### Reaching a target density in Mg2C3 (Pnnm) by varying the biaxial strain in the (001) plane

We want the biaxial strain in the (001) plane at which Mg2C3 (Pnnm) has a density of 2.410 g/cm³. A deviation of up to 0.004 g/cm³ is acceptable. The calculations use LDA in the unnamed plane-wave code. Only the settings -3.6, -2.4, -1.2 and 0 % are open to us.

The starting point is 0 %. There the value is 2.324 g/cm³.

At this point the value is too low. A known fact helps here: stretching a crystal usually lowers its density. It points the search toward −1.2 %. The value for −1.2 % is 2.354 g/cm³.

A linear estimate from the last two runs points to about −3.4 %. The closest setting we can use is −3.6 %. The result there is 2.409 g/cm³.

The result is close enough to 2.410 g/cm³. The search is complete after three runs.